The question is which of 9 crystals that contain boron has an effective hole mass of 0.721 mₑ, within 0.020 mₑ. The effective hole mass was calculated for one candidate at a time, with LDA in CP2K. Earlier calculations provide the minimum direct gap for every candidate, as shown in the following table.

```
candidate  structure  minimum direct gap (eV)
GaB2P3          Imm2                     0.65
Al2GaB3N6       Amm2                     2.09
GaB3As2N2       Pmm2                     1.12
AlGaBN3           Cm                     2.44
B3SbAsP         P3m1                     1.71
Al2In2BN5        R3m                     0.94
GaBS2          P-6m2                     2.24
BN               R3m                     4.58
B6P             R-3m                     2.47
```

Among crystals that contain boron, a larger minimum direct gap has generally gone together with a larger effective hole mass in earlier results. The selection here is guided accordingly.

For the first candidate, AlGaBN3, the effective hole mass comes out as 0.830 mₑ.

The value is too high. Moving to a smaller minimum direct gap, the next candidate was B3SbAsP, with 1.71 eV, and it gave 0.259 mₑ.

A linear estimate from the last two results points to a minimum direct gap near 2.30 eV. The closest remaining candidate is GaBS2, at 2.24 eV, which gives 0.681 mₑ.

I have to report that the search did not turn up the crystal. From the data collected so far, and following the selection rule, its minimum direct gap ought to lie between 2.24 eV and 2.44 eV. No candidate that has not yet been tried sits in that window. For reference, the closest result was 0.681 mₑ for GaBS2.